Among 11 crystals of space group P-4m2, a crystal with a band gap of 3.61 eV, to within 0.08 eV, was sought. Candidates were calculated one after another with HSE06@PBE, using GPAW. The atomic positions and cell shapes were taken from an earlier relaxation with PBE+D3(BJ). Values of the mean atomic mass, already known for every candidate, are given in the table below.

| candidate | mean atomic mass (u) |
|---|---|
| CdHgBr4 | 105.44 |
| ZnHgCl4 | 67.96 |
| CdHgI2Br2 | 121.10 |
| HgIF | 115.50 |
| MgHgBr4 | 90.75 |
| MgHgI4 | 122.08 |
| MgHgCl4 | 61.12 |
| HgIBr | 135.80 |
| HgICl | 120.98 |
| ZrSO | 46.43 |
| CdHgCl4 | 75.80 |

Among crystals of space group P-4m2, a higher mean atomic mass had been found mostly to go with a smaller band gap in earlier results. The search made use of this trend. The first calculation, for CdHgCl4, yielded 3.20 eV. To raise the result, a candidate with a lower mean atomic mass was selected, namely MgHgCl4 (61.12 u). It gave 3.68 eV. The value agreed with the target of 3.61 eV, so this crystal was taken as the one sought.